Screening of films that contain tellurium for a target ionisation energy

The search concerned 11 films that contain tellurium. An ionisation energy of 4.67 eV, with a tolerance of 0.03 eV, was to be found, and the candidates were calculated one at a time at the r2SCAN level with VASP. The candidates are listed below together with their band gap, taken from earlier calculations.

```
candidate,crystal structure,film,band gap (eV)
ZnCdHgTe3(010),Imm2,9.0 Å,1.5
MgHg2Te2S(11-20),P3m1,6.7 Å,1.4
Zn5Te4Se(010),Cm,8.5 Å,2.3
GeSn4Te4Se(11-20),R3m,4.3 Å,1.1
CdAg2SiTe4(100),I-42m,9.4 Å,0.7
Ge6TeSe5(010),Cm,5.9 Å,1.1
ZnTe(110),zinc blende,4.4 Å,2.7
Sn2Te5(010),C2/m,10.7 Å,0.5
MgPbTeSe(11-20),R3m,4.3 Å,2.3
GeSnTe2(010),Cm,8.6 Å,0.9
GeTe(11-20),R3m,8.4 Å,0.8
```

Since, for films that contain tellurium, a larger band gap has mostly been accompanied by a higher ionisation energy in earlier results, candidates are chosen with this in view.

For MgHg2Te2S(11-20), calculated first, the result was 5.56 eV. The value exceeds the target. Accordingly, Sn2Te5(010), whose band gap is smaller at 0.5 eV, was calculated next and yielded 4.68 eV. This crystal is therefore the one that was sought, and the search is ended.